Finding the right biaxial strain in the (0001) plane for a target band gap in AlInO3 (R3m)

At which biaxial strain in the (0001) plane does the band gap of AlInO3 (R3m) come to 4.10 eV, within 0.01 eV? I tried to answer this with HSE06@PBE calculations in GPAW. The atomic positions and cells had been relaxed with PBEsol before I ran these calculations. The settings available to me were limited to -1.5, -1, -0.5 and 0 %.

My first run, at -0.5 %, gives 3.98 eV. Too low, but a single run does not show which way the value moves. A second run at -1.5 % gives 4.10 eV. This falls within the tolerance, and I stopped there.